The question is which of 13 films that contain tellurium has an ionisation energy of 4.746 eV, within 0.040 eV. The ionisation energy is calculated with r2SCAN in VASP, one candidate at a time. All structures were first relaxed with LDA and then used for these calculations. Values of the band gap, known from earlier calculations, are given for each candidate in the table below.

| candidate | crystal structure | film | band gap (eV) |
|---|---|---|---|
| Sc2GeTe3Se(010) | Imm2 | 8.6 Å | 0.3 |
| CdTe(110) | zinc blende | 11.4 Å | 1.9 |
| Sb4Te3S3(010) | C2/m | 4.1 Å | 1.5 |
| Ge5Te4S(010) | Cm | 8.1 Å | 0.7 |
| SnPb2TeSe2(110) | I4/mmm | 9.2 Å | 0.4 |
| Pb3TeSeS(11-20) | P3m1 | 8.6 Å | 1.3 |
| Hg2TeSe(11-20) | P3m1 | 6.6 Å | 1.4 |
| ZnCd2Hg3Te6(010) | Cm | 6.7 Å | 1.8 |
| Fe3Te2S4(001) | – | 8 Å, Te at the surface | 0.4 |
| MgZn2TeS2(010) | – | 12 Å, Te at the surface | 1.7 |
| Cd3TeSe2(10-10) | – | 11 Å, Te at the surface | 1.2 |
| ZnTe(110) | zinc blende | 10.6 Å | 2.0 |
| Sc2GeTe2Se2(100) | Imm2 | 8.3 Å | 0.5 |

For films that contain tellurium, earlier results link a larger band gap with a higher ionisation energy in most cases, which indicates where to look next.

For Hg2TeSe(11-20), the first candidate, the result is 5.438 eV.

Since the result exceeds the target, the next choice is Sc2GeTe2Se2(100), whose band gap of 0.5 eV is smaller. It yields 4.456 eV.

Following a straight line through the two latest results, the target lies at a band gap near 0.8 eV, so Ge5Te4S(010) (0.7 eV), the nearest remaining candidate, is tried and gives 4.724 eV.

The search therefore ends here, with this crystal as the one sought.